At which strain along [010] under uniaxial stress does the volume per atom of Ge2N2O (Imm2) come to 14.314 Å³? The tolerance is 0.030 Å³. Runs are done with PBE in VASP. The choice is limited to -3, -1.5, 0, +1.5 and +3 %. Runs at other settings are not possible.

At −3 %, the first calculation gives 13.958 Å³. The value so far is too low. It is known that stretching a crystal usually gives it more volume. So the next setting is 0 %. It gives 14.242 Å³. Not far enough yet. Going on to +1.5 % gives 14.370 Å³. Result: no available setting fits. The target of 14.314 Å³ falls between 0 % and +1.5 %. Neither result is within the tolerance. Best result: +1.5 %, with 14.370 Å³. A straight line between the two would hit the target near +0.8 %.